Crystals of two elements screened by elastic constant C11

The aim is to find, among 11 crystals of two elements, one with an elastic constant C11 of 203.1 GPa, within 8.0 GPa. Candidates are calculated one after another with PET-MAD-S 1.6 in UPET 0.3.1. Known values of the volume per atom, from earlier calculations, are listed for each candidate below.

| candidate | volume per atom (Å³) |
|---|---|
| RuGe (P2_13) | 14.44 |
| MoP (I4_1md) | 14.46 |
| CoSi2 (fluorite) | 12.47 |
| GaAs (rock salt) | 18.87 |
| Hf6Ta (I4/mmm) | 21.75 |
| GeSn (P-3m1) | 29.46 |
| NaBr (rock salt) | 26.33 |
| SrPd2 (cubic Laves) | 20.21 |
| V4N (Pm-3m) | 11.96 |
| Ti3Cu (Pm-3n) | 15.36 |
| Li3Zn (Fm-3m) | 16.20 |

Among crystals of two elements, a larger volume per atom mostly goes with a lower elastic constant C11, according to earlier results. The search uses this as a guide.

1. CoSi2 is calculated first. The result is 219.8 GPa.
2. Too high. The search moves to a larger volume per atom and takes RuGe (14.44 Å³). Its result is 205.8 GPa.

The result meets the target value 203.1 GPa. This crystal is the one sought, found after two runs.